The volume per atom of RbI (rock salt) should reach 41.855 Å³ within 0.900 Å³. The share of Rb replaced by Li is varied to find the point. Method: PET-OMAD-S, program: UPET. The available settings are 0, 25, 50, 75 and 100 %. No others can be run.

First setting 50 %. The value comes out as 39.812 Å³.

Below target. With one point the trend is unknown, so 25 % is tried next. Result: 44.402 Å³.

The target 41.855 Å³ lies between the results for 25 % and 50 %. These two are neighbours among the available settings. Both results are outside the tolerance. The closest is 50 %, at 39.812 Å³. Linear interpolation puts the target at about 39 %.